At what pressure does the mean nearest-neighbour distance of AlGa2In3N6 (Cm) come to 2.003 Å? A result within 0.002 Å is accepted, and each run is made with SevenNet-l3i5 in SevenNet 0.13.0. The settings at which a calculation may be performed are restricted to 0, 4, 8 and 12 GPa.

At 0 GPa, the calculation yields 2.018 Å. The next setting is fixed by the observation that pressure usually brings the atoms closer together. As the present value is too high, the run is made at 8 GPa. It gives 1.987 Å.

From a linear estimate based on the last two results, the target should be reached near 3.9 GPa. The run is therefore made at 4 GPa, the closest setting available, and 2.002 Å is obtained. This value is accepted, as it lies within the tolerance of the target.